Locating a prescribed formation energy within crystals of space group P-3m1

This search runs through 8 crystals of space group P-3m1 one at a time, calculating the formation energy with PBE+D3(BJ) in GPAW 26.7.0, until one gives −1.387 eV/atom within 0.040 eV/atom. The mean atomic mass of every candidate is already known and is listed below.

\begin{tabular}{lr}
\hline
candidate & mean atomic mass (u) \\
\hline
SiSn3Se6S2 & 77 \\
Hf3V2S10 & 64 \\
TiPtSe2S2 & 78 \\
Nb2Se3S & 76 \\
MnAg2SiO4 & 45 \\
BiTe & 168 \\
ZrHfSe4 & 98 \\
TaAsBr & 112 \\
\hline
\end{tabular}

Among crystals of space group P-3m1, a higher mean atomic mass has mostly gone with a higher formation energy in earlier results. The search uses this as a guide. For Hf3V2S10, the first candidate, the formation energy is −1.343 eV/atom. Above target, so the next candidate is MnAg2SiO4, with a lower mean atomic mass of 45 u. It gives −1.363 eV/atom. The crystal meets the criterion, so no further candidate is needed. Total: two runs.